Target for Zr3Ge3N8 (C2): a strain normal to the plane of -0.7 %, within 0.1 %. I vary the biaxial strain in the (100) plane and calculate each setting with PBEsol in VASP. My calculations are restricted to -1, -0.5, +0.5 and +1 %, so the answer has to come from those runs.

I start at -0.5 %, which gives 0.7 %.

A crystal that is stretched in a plane usually gets thinner across it. With the current value too high, that points me to +0.5 %, and the run there gives -0.7 %.

Close enough to -0.7 %. I stop the search after two runs.